# Which biaxial strain in the (110) plane yields the wanted mean nearest-neighbour distance in ZnTe (zinc blende)

Which biaxial strain in the (110) plane gives ZnTe (zinc blende) a mean nearest-neighbour distance of 2.6641 Å? A deviation of up to 0.0005 Å is accepted. The mean nearest-neighbour distance is calculated with WC in SIESTA 5.4.2. Runs are possible only at 0, +0.5, +1 and +1.5 %.

We start at 0 % and get 2.6545 Å. The value so far is too low. Since stretching a crystal usually moves its atoms apart, the next setting is +1 %. It gives 2.6604 Å. Assuming a straight line through the last two runs, the target falls at about +1.63 %. The nearest setting, +1.5 %, gives 2.6638 Å. With 2.6638 Å, the run at +1.5 % meets the target of 2.6641 Å. In total, three runs were needed.

All runs described above appear below, in order.

| strain (%) | mean nearest-neighbour distance (Å) |
|---|---|
| 0 | 2.6545 |
| 1 | 2.6604 |
| 1.5 | 2.6638 |